We wanted to find the pressure at which the band gap of BN (P-6m2) came to 3.910 eV, within 0.004 eV, and answered this with GFN1-xTB calculations in tblite. Runs could be carried out only at 0, 0.5, 1 and 1.5 GPa, so the search was restricted to these settings.

The first run, at 0 GPa, gave 3.971 eV. With the first run at the end of the available range and its result too high, every remaining candidate lay on one side. We took 1 GPa next and obtained 3.909 eV. This was within the tolerance of the target, and the search ended after two runs.